### A crystal with a chosen density among crystals of space group P6/mmm

The task is to find, among 13 crystals of space group P6/mmm, a crystal whose density is 11.1 g/cm³ within 0.4 g/cm³. Calculations with PBE in VASP treat one candidate after another. The candidates and their known mean atomic masses are as follows.

```
candidate,mean atomic mass (u)
Ta2AuP3,108.6
K3Te2,74.5
ScH3Br2,34.6
Cu2W,103.6
Zr4Cl,80.1
Na3B,19.9
RbSr,86.5
Ca3Bi,82.3
Ge7Cl,68.0
HfB3,52.7
Mo2Ge,88.2
Mg3Te2,65.6
SrRe3,161.6
```

For crystals of space group P6/mmm, previous calculations show a trend: the mean atomic mass and the density mostly rise together. A higher mean atomic mass therefore suggests a higher density.

The first candidate is Mg3Te2, with a density of 3.0 g/cm³. The result is below the target. We turn to Ta2AuP3, whose mean atomic mass is higher at 108.6 u, and obtain 10.9 g/cm³. With a value this close to the target of 11.1 g/cm³, this crystal is the answer, found after two runs.